The mean nearest-neighbour distance of Mg2Zn5O7 (R3m) should come to 1.9513 Å, within 0.0030 Å. I searched for the pressure that does this, using rigid-ion Morse in LAMMPS. We can only run it at 0, 4, 8, 12 and 16 GPa.

I began with a run at 0 GPa. It came out at 1.9658 Å. The value so far is too high. We know that pressure usually brings the atoms closer together. So I tried 4 GPa next. It gives 1.9495 Å. This lies within the tolerance of the target. The search took two runs.